The question for ScNi5 (P6/mmm) is which share of Ni replaced by Pt gives a lattice parameter c of 3.94 Å within 0.01 Å. Runs with r2SCAN in VASP settle it. We can run the calculation at 0, 20, 60, 80 and 100 %, but not at any other setting.

A first run at 80 % yields 4.41 Å. The first value is too high, and one point gives no direction. The run at 20 % returns 3.97 Å. Right direction, not far enough: we move on to 0 % and obtain 3.92 Å. Neither 0 % nor 20 % meets the tolerance, although the target of 3.94 Å lies between their results and the two settings are neighbours. The closest result is 3.92 Å, from 0 %. Drawing a straight line between both results gives about 8 % for the target.